The target is a band gap of 3.96 eV for ZrHfSnO6 (P3m1), with a tolerance of 0.02 eV. The setting varied is pressure, and each point is calculated with HSE06@PBE in GPAW. The geometries come from a prior relaxation with PBE. Only 0, 2.5, 5 and 7.5 GPa can be used as settings for the runs.

At 0 GPa, the first calculation yields 3.82 eV.
Too low a value from the first run, made at the outermost setting, leaves one side to search. Running 5 GPa next yields 4.09 eV.
A straight line through the last two runs reaches the target at about 2.6 GPa. The nearest available setting is 2.5 GPa, which gives 3.96 eV.
This is within the tolerance, so the search ends after three runs.

Below is a list of all runs, from first to last.

```
pressure (GPa)  band gap (eV)
0                        3.82
5                        4.09
2.5                      3.96
```